# Biaxial strain in the (110) plane needed to reach a target volume per atom in ZnCu (CsCl type)

We look for the biaxial strain in the (110) plane at which the volume per atom of ZnCu (CsCl type) equals 12.381 Å³, allowing a tolerance of 0.030 Å³. The answer comes from calculations with PBEsol in GPAW 26.7.0. For this question, results exist at -3.6, -2.4, -1.2 and 0 % only.

Run one is made at -1.2 %. It gives 12.191 Å³.

Because stretching a crystal usually gives it more volume, a result that is too low tells us which side to search on. The next run uses 0 % and gives 12.365 Å³. This is close enough to 12.381 Å³ to stop, after two runs in total.